The aim is to find, among 9 crystals that contain indium, one with a formation energy of -1.3610 eV/atom within 0.0400 eV/atom. Candidates are calculated one after the other with PBE in GPAW.

The volume per atom of each candidate, known from earlier calculations, is listed below.

| candidate | volume per atom (Å³) |
|---|---|
| InTlSeS (P4/mmm) | 25.349 |
| In2AuSb2 (P-3m1) | 25.551 |
| Al2GaInS6 (R3) | 19.136 |
| AlIn2As2P (I-4m2) | 26.280 |
| In2O3 (Pnma) | 12.730 |
| Al3InN4 (P3m1) | 11.935 |
| Al2In6Te7S (Amm2) | 31.569 |
| Ga2InSbAs2 (Cm) | 27.655 |
| AlGaIn2O6 (R3) | 11.055 |

The choice is guided by earlier results for crystals that contain indium, in which a larger volume per atom mostly coincides with a higher formation energy.

The first candidate is AlIn2As2P, with a formation energy of -0.3205 eV/atom. The value is too high, so we turn to In2O3, whose volume per atom is smaller at 12.730 Å³. Its result is -1.3399 eV/atom. This crystal satisfies the tolerance and is the one looked for, and the search concludes after two runs.